Task: find the biaxial strain in the (0001) plane at which Na3P (P6_3/mmc) has a volume per atom of 22.51 Å³ (tolerance 0.08 Å³). Calculations are run with PBEsol in VASP 6.6.1. Calculations can be carried out at -2, -1, 0, +1 and +2 % and at no other settings.

The search begins at 0 %, which gives 22.89 Å³. Result so far: too high. It is known that stretching a crystal usually gives it more volume. Accordingly, −1 % was run next and gave 22.48 Å³. The result lies within the tolerance of the target, so the search was ended after two runs.